Which of 12 crystals that contain phosphorus has a minimum direct gap of 0.67 eV, within 0.09 eV? We calculate the minimum direct gap for one candidate at a time, with PBE+D3 in CP2K 2026.2.

We start from the mean nearest-neighbour distance values of the candidates, which come from earlier calculations:

| candidate | structure | mean nearest-neighbour distance (Å) |
|---|---|---|
| Ga3As2P | P3m1 | 2.423 |
| In6AsP5 | P3m1 | 2.576 |
| GaAlP2 | P3m1 | 2.373 |
| Al4As3P | R3m | 2.431 |
| Bi4PIO4 | C2/m | 2.455 |
| GaIn2P3 | Imm2 | 2.440 |
| AlIn3SbP3 | R3m | 2.507 |
| Cd2SbPS6 | Cm | 2.315 |
| Li5PH2 | P4/mmm | 2.043 |
| Al3AsP2 | P3m1 | 2.387 |
| AlBP2 | P3m1 | 2.086 |
| AlPO4 | I-4 | 1.578 |

In earlier results for crystals that contain phosphorus, the minimum direct gap mostly falls as the mean nearest-neighbour distance rises, so a larger mean nearest-neighbour distance points to a smaller minimum direct gap. This guides our choice.

The calculation for Bi4PIO4, the first candidate, gives 0.27 eV.

The result is below the target, so we move to a smaller mean nearest-neighbour distance. The crystal Al3AsP2, at 2.387 Å, gives 2.40 eV.

From the last two results, a linear estimate gives a mean nearest-neighbour distance of about 2.442 Å. We take GaIn2P3, the nearest remaining crystal at 2.440 Å, and get 0.71 eV.

That is close enough to the target of 0.67 eV, so this crystal is the answer.